**Finding the right pressure for a chosen lattice parameter b in ZnCd2S3 (Imm2)**

We look for the pressure that gives ZnCd2S3 (Imm2) a lattice parameter b of 11.99 Å, within 0.02 Å. Each run is a Stillinger-Weber calculation in LAMMPS 22 Jul 2025. Runs were possible at a fixed set of settings only. These were 0, 1.5, 3 and 6 GPa.

The first run is at 0 GPa. It gives 12.07 Å.

The search tries 3 GPa next and gets 11.90 Å. The reason for this choice is simple. The value was too high, and pressure usually shortens the lattice parameters.

Fitting a straight line to the last two runs gives about 1.4 GPa. So the next run is at 1.5 GPa. It gives 11.98 Å.

The value is within the tolerance. No further runs are needed.